Which of 13 films with (100) faces has a minimum direct gap of 3.0 eV, within 0.1 eV? To answer this, we run r2SCAN+D3(BJ) calculations in the unnamed plane-wave code, one candidate at a time.

Each candidate's mean nearest-neighbour distance is known from earlier calculations. The values are as follows.

```
candidate       crystal structure    film  mean nearest-neighbour distance (Å)
ZnP2(100)                  Pna2_1   9.2 Å                               2.2187
MgZn2Te3(100)                Imm2  10.9 Å                               2.6289
NaScZn4N4(100)               P2/m   5.8 Å                               2.0483
Ba2HfSe4(100)              I4/mmm  12.8 Å                               2.7711
ZrSO(100)                  P4/nmm   3.6 Å                               2.2620
Al2GaInN4(100)                I-4  11.3 Å                               1.8795
SiO2(100)                  rutile   8.4 Å                               1.7248
SrCaO4(100)                  I422  12.1 Å                               1.8222
Sr2HfSnO6(100)               I4/m  11.3 Å                               2.1144
AlGa2P3(100)                 Imm2  11.7 Å                               2.3321
CdSO4(100)                 Pmn2_1  13.0 Å                               1.6013
SrO2(100)                    Cmcm  12.9 Å                               1.8224
SnO2(100)                  rutile   9.7 Å                               2.0255
```

Among films with (100) faces, a larger mean nearest-neighbour distance mostly goes with a smaller minimum direct gap, according to earlier results. This guides which candidate I pick next. For the first candidate, AlGa2P3(100), we obtain 1.8 eV. Since the last value is too low, the next candidate is SnO2(100), with a smaller mean nearest-neighbour distance of 2.0255 Å. We obtain 2.3 eV. The value falls short of the target. We therefore try SrO2(100), which has a smaller mean nearest-neighbour distance of 1.8224 Å, and obtain 3.0 eV. The result falls within the tolerance, so this is the crystal the search is after.